The task is to find, among 13 crystals that contain sodium, one whose band gap is 5.41 eV to within 0.20 eV. Each candidate is calculated in turn with TPSS in VASP. The structures used here had already been relaxed with another method, PBEsol. For every candidate we already know the mean atomic mass, as the following table shows.

| candidate | structure | mean atomic mass (u) |
|---|---|---|
| Na4MgCdCl8 | P2/m | 36.6 |
| NaScI2N2 | P4/mbm | 58.3 |
| NaLiS2 | P6_3/mmc | 23.5 |
| Na3Li2F5 | R-3m | 17.8 |
| NaMnF3 | cubic perovskite | 27.0 |
| NaClO3 | P2_1/m | 21.3 |
| Na6TeC | R-3m | 34.7 |
| NaAuTe | P6_3/mmc | 115.9 |
| Na2PbO2 | I4/mmm | 57.0 |
| NaCu3O2 | R-3m | 40.9 |
| Na2MgCl4 | Pbam | 30.3 |
| Na2HgO2 | I4/mmm | 55.7 |
| Na2Mg5Sn3 | I4/mmm | 52.4 |

Earlier results for crystals that contain sodium suggest a trend: a higher mean atomic mass usually comes with a smaller band gap. The choice of candidates follows this trend.

We start with NaCu3O2. Its band gap is 1.33 eV.

We fell short, so next comes Na3Li2F5, whose mean atomic mass of 17.8 u is lower. Its result is 7.25 eV.

A linear estimate from the last two results points to a mean atomic mass near 25.0 u. The closest remaining candidate is NaLiS2 (23.5 u), which gives 1.15 eV.

To bring the result up, we pick a crystal with a lower mean atomic mass, namely NaClO3 at 21.3 u. The calculation gives 5.35 eV.

This crystal is the one we were looking for, since its result lies within the tolerance of the target.